At which biaxial strain in the (010) plane does the strain normal to the plane of HfO2 (Pnma) reach 0.9 %, within 0.2 %? Calculations with PBE in VASP 6.6.1 answer this. Settings other than -2, -1, +1 and +2 % are not available.

A first run at +2 % yields −1.5 %.

The current value is too low. It is known that a crystal that is stretched in a plane usually gets thinner across it, so the search moves to +1 % and obtains −0.8 %.

A linear estimate from the last two runs puts the target near −1.4 %. The closest setting available is −1 %, which gives 0.9 %.

This meets the target within the tolerance, and no further runs are needed.